Goal: find the strain along [0001] under uniaxial stress at which the volume per atom of B2SbAs (R3m) equals 15.762 Å³ to within 0.010 Å³. Method: PBEsol calculations in GPAW 26.7.0. For this question, the set of allowed settings is fixed: -0.75, 0, +0.75 and +1.5 %.

The first run, at 0 %, gives 15.672 Å³.

The next run uses +0.75 % and gives 15.760 Å³. This choice follows from two facts: the value so far is too low, and stretching a crystal usually gives it more volume. The result meets the target of 15.762 Å³ within the tolerance. The search stops here.